## HgCdTe2 (P3m1): setting the volume per atom by strain along [1-100] under uniaxial stress

The question is which strain along [1-100] under uniaxial stress brings the volume per atom of HgCdTe2 (P3m1) to 36.50 Å³, within 0.02 Å³. Calculations with PBE in GPAW answer it. The set of possible settings is limited to -1.2, 0, +1.2 and +2.4 %.

The first run, at 0 %, gives 36.35 Å³. So far the result is too low. Since stretching a crystal usually gives it more volume, the next setting is +2.4 %. It gave 36.64 Å³. A straight line through the last two results points to roughly +1.2 %. The next run uses +1.2 %, the nearest setting. It yields 36.49 Å³. This matches the target within the tolerance. The search ends here.